## Identifying, among crystals of four elements, a crystal with a specified Young's modulus

Among 10 crystals of four elements, a crystal is sought with a Young's modulus of 184 GPa, within a tolerance of 10 GPa. The Young's modulus of each candidate is calculated in turn with PET-OMAD-S, using UPET.

The mean nearest-neighbour distance of each candidate is known from earlier calculations and is listed below.

| candidate | structure | mean nearest-neighbour distance (Å) |
|---|---|---|
| ZrHfTi2N4 | Cmmm | 2.1812 |
| AlIn2SbAs2 | I-4m2 | 2.5972 |
| YSc2Ga2N5 | R3m | 2.2071 |
| SiGe4SnN8 | C2/m | 1.9267 |
| AlIn2BSb4 | Cm | 2.5161 |
| ZrHf2MoN4 | P-6m2 | 2.2354 |
| Sc2NiPdSb2 | P-4m2 | 2.6473 |
| AlGaIn2Sb4 | I-4 | 2.6969 |
| InTlSeS | P4/mmm | 2.8585 |
| Hg2BiSbAs2 | Pc | 2.8271 |

The choice is guided by a trend in earlier results for crystals of four elements: those with a larger mean nearest-neighbour distance mostly show a lower Young's modulus.

1. For AlIn2SbAs2, the first candidate, the calculation yields 60 GPa.
2. To raise the result, the search moves to a smaller mean nearest-neighbour distance, selecting ZrHf2MoN4 (2.2354 Å). The value obtained is 330 GPa.
3. On a linear estimate, the target should be met at a mean nearest-neighbour distance near 2.4310 Å. AlIn2BSb4, with a mean nearest-neighbour distance of 2.5161 Å, is the nearest of the remaining crystals and gives 61 GPa.

The search concluded without a result after three runs. Taken together with the guiding criterion, the computed values indicate a mean nearest-neighbour distance between 2.2354 Å and 2.5161 Å for the sought crystal, but no untried candidate lies within that range. Of the crystals studied, AlIn2BSb4 came nearest, with 61 GPa.